Finding a crystal with the wanted formation energy among crystals of space group R-3c

Which of 14 crystals of space group R-3c has a formation energy of -2.058 eV/atom, within 0.080 eV/atom? We calculate the formation energy one candidate at a time with PBE in CP2K. From earlier calculations, the volume per atom is already known for every candidate:

```
candidate,volume per atom (Å³)
CdCO3,12.13
AlGaO3,9.55
In2O3,13.43
Al2O3,8.74
Sr3MgPtO6,14.17
LaAlO3,11.21
Ag3BS3,21.10
Ga2O3,10.18
Ca4PdO6,13.18
Sr3ZnPtO6,14.22
Cs6I4O,53.77
LiNbS3,19.93
LiOsO3,9.99
NaSr3BiO6,16.23
```

For crystals of space group R-3c, earlier calculations suggest that the volume per atom and the formation energy tend to rise together: a larger volume per atom mostly means a higher formation energy. That guides which candidate to try.

The search begins with Sr3MgPtO6. Its formation energy is -2.233 eV/atom. Below the target. NaSr3BiO6 has a larger volume per atom, 16.23 Å³, and gives -2.086 eV/atom. That matches the target of -2.058 eV/atom, and the search ends after two runs.